# Tuning the in-plane stress of TiO2 (P4_2/mnm) by biaxial strain in the (001) plane

At what biaxial strain in the (001) plane would the in-plane stress of TiO2 (P4_2/mnm) reach -3.890 GPa, within 0.400 GPa? Calculations with PBEsol in VASP were used to find out. Only a fixed set of settings was available for the simulations: -1, -0.5, +0.5 and +1 %.

Starting at -0.5 %, the calculation returned -1.868 GPa. With the current value too high, the search drew on a basic fact: more stretching needs more tensile stress. Following it, the next run was made at -1 % and gave -3.823 GPa. With that, the target of -3.890 GPa was met, and the search stopped.